At which share of Cd replaced by Zn does the lattice parameter a of CdHgTeS (R3m) come to 4.37 Å, within 0.01 Å? This is answered by r2SCAN calculations carried out in the unnamed plane-wave code. Runs are restricted to 0, 33.3, 66.7 and 100 %, and no other settings can be used.

The first run, at 0 %, gives 4.42 Å. With the end of the range already tried and found too high, the remaining settings all lay on one side. Of these, 33.3 % was chosen next. It gave 4.37 Å. This is within the tolerance, and the search ends.